Finding the strain along [001] under uniaxial stress that gives In2AsP (P-4m2) a chosen mean nearest-neighbour distance

In this search, the setting that changes is the strain along [001] under uniaxial stress, and the goal is a mean nearest-neighbour distance of 2.5560 Å for In2AsP (P-4m2), within 0.0004 Å. All runs use LDA in CP2K. The calculations can only be carried out at a fixed set of settings, namely -2, -1, 0, +1 and +2 %.

We begin at 0 %, which gives 2.5597 Å.

With the current result too high, physics offers a clear hint: stretching a crystal usually moves its atoms apart. Following that hint, the search moves to -2 %, which gives 2.5560 Å.

That result lies within the tolerance, and the search ends here, after two runs.